Tuning the change in volume per atom of SnPbTeSe (P4/mmm) through the pressure

The aim of this part of the work was to locate the pressure for which the change in volume per atom of SnPbTeSe (P4/mmm) equals −2.0 % within a tolerance of 0.2 %. The calculations were carried out with PBEsol in VASP. Since runs are possible only at 1, 2, 3 and 4 GPa, the answer is restricted to these values.

We began at 4 GPa, where the calculation yields −6.8 %. The opening run used an extreme setting and fell short of the target. This left settings on only one side to test, so 2 GPa was tried next and yielded −3.7 %. Drawing a straight line through the last two points suggests that the target is reached at roughly 0.9 GPa. At the nearest available setting, 1 GPa, the calculation yields −1.9 %. This is close enough to the target of −2.0 % to fall within the tolerance, which ended the search.